# Searching crystals that contain zinc for a given density

The question is which of 11 crystals that contain zinc reaches a density of 4.540 g/cm³, give or take 0.060 g/cm³. Each candidate gets its own Stillinger-Weber calculation in LAMMPS 22 Jul 2025.

Here's the mean atomic mass of each candidate, which we already know:

```
candidate      structure  mean atomic mass (u)
Zn2CdSe3          P6_3mc                 80.01
ZnCd4Se3S2            Cm                 81.61
ZnCd3Se2S2            Pm                 78.08
Zn2CdSe3      I2_12_12_1                 80.01
Zn7HgTe8              Pm                104.94
Zn6SeS5             P3m1                 52.63
Zn4SeS3             Amm2                 54.58
CdZnS2             F-43m                 60.48
Zn3CdS4               Pm                 54.60
ZnCd2HgSe2S2        Aem2                 89.11
ZnCd5S6             P31m                 68.32
```

Earlier results for crystals that contain zinc show that those with a higher mean atomic mass mostly have a higher density. We can use that to guide the choice. We begin with Zn7HgTe8 and get a density of 6.009 g/cm³. The value being too high, the search turns to ZnCd5S6, which has a lower mean atomic mass (68.32 u). Its calculated value is 4.738 g/cm³. From a straight line through the last two results, the target sits at about 62.62 u in mean atomic mass. Nearest of the remaining candidates is CdZnS2 (60.48 u), which gives 4.530 g/cm³. So the search stops here: this crystal is the one, found after three runs.